This section follows a search through 11 crystals of four elements for a maximum atomic spin moment of 3.734 μB, with a tolerance of 0.100 μB, where each candidate was calculated in turn with PW91 in VASP 6.6.1. Before these calculations, all structures were relaxed with PBEsol.

Earlier calculations give the density of states near the Fermi level of every candidate, and these values are collected in the following table.

```
candidate  structure  DOS within 0.2 eV of the Fermi level (states/eV per atom)
Mn6ZnSnC2     P4/mmm                                                      0.818
Ba2RuPbO6     P4/mmm                                                      0.231
CaCoNiP2       I-4m2                                                      0.733
KMnCu3S4       P-43m                                                      0.612
K4CrCuS4        I222                                                      0.502
BaSrRu2O6       Imm2                                                      0.530
KLaRu2O6      P4/mmm                                                      0.698
K2MnAgF6       Fm-3m                                                      0.209
VAlAsN          P3m1                                                      0.553
RhMoS2O2        Cmmm                                                      0.540
HfCoNiSi2      I-4m2                                                      0.740
```

Among crystals of four elements, a higher density of states near the Fermi level has mostly gone along with a smaller maximum atomic spin moment in earlier results, which served as a guide in this search. KMnCu3S4 is taken first, and its maximum atomic spin moment comes to 2.566 μB. Being too low, the result leads to BaSrRu2O6, a candidate with a lower density of states near the Fermi level of 0.530 states/eV per atom. Its calculation gives 1.131 μB. The result for BaSrRu2O6 moved away from the target, against the rule of thumb, so the density of states near the Fermi level is evidently not all that counts. The search goes on. To raise the value, the search moves to a lower density of states near the Fermi level and takes K2MnAgF6 (0.209 states/eV per atom), which gives 3.728 μB. The value is close enough to 3.734 μB to identify this crystal as the one sought, after three runs.